We want to find the pressure at which TiRu (CsCl type) attains a lattice parameter a of 3.0529 Å, to within 0.0010 Å. This is done with a series of calculations using r2SCAN in the unnamed code. For this question we are restricted to runs at 0, 1.5, 3 and 4.5 GPa.

We begin at 0 GPa, where the calculation yields 3.0665 Å.

The result up to this point is too high. It is known that pressure usually shortens the lattice parameters, so the setting has to be shifted accordingly, and with 3 GPa the calculation gives 3.0535 Å.

That is within the tolerance around the target of 3.0529 Å, which brings the search to an end.